### Searching crystals of three elements for a given effective electron mass

We search 12 crystals of three elements for an effective electron mass of 1.15 mₑ, allowing 0.05 mₑ. The candidates are calculated one after another with r2SCAN, using the unnamed plane-wave code.

We begin from earlier calculations, which give the following minimum direct gap for the candidates.

```
candidate         structure  minimum direct gap (eV)
BeCd2Se3               P3m1                    1.402
TlPbI3                 Cmcm                    2.525
ScGaO3               Pmn2_1                    3.511
CsInS2               I4/mcm                    2.657
HfTiO4                P-3m1                    4.012
Na3Ag2Cl5              Immm                    2.751
ScTa3O9                Pnma                    3.177
ScBiO3                  R32                    2.643
Si4Se7S                  C2                    2.951
Al2GaP3                P3m1                    2.528
BaTiO3     cubic perovskite                    2.280
Si3GeO8                  P1                    5.840
```

For crystals of three elements, earlier results show that minimum direct gap and effective electron mass mostly rise together: a larger minimum direct gap usually means a larger effective electron mass. The choice follows from this.

We begin with Na3Ag2Cl5. Its effective electron mass comes out as 0.39 mₑ. Since the value is too low, we choose HfTiO4, whose minimum direct gap is larger, at 4.012 eV. Its result is 1.21 mₑ. A linear estimate based on the last two results points to a minimum direct gap of about 3.920 eV. We take ScGaO3, whose minimum direct gap of 3.511 eV is closest among those left, and get 1.57 mₑ. Contrary to expectation, the result for ScGaO3 lies further from the target. The minimum direct gap is only a rough guide, and we continue. To bring the value down, we pick a crystal whose minimum direct gap is smaller: Si4Se7S, at 2.951 eV. The result is 0.51 mₑ. A straight line through the last two results puts the target at a minimum direct gap of about 3.289 eV. Among the remaining candidates, ScTa3O9 comes nearest, with 3.177 eV, and gives 1.13 mₑ. Its value matches the target of 1.15 mₑ within the tolerance, and the search stops after five runs.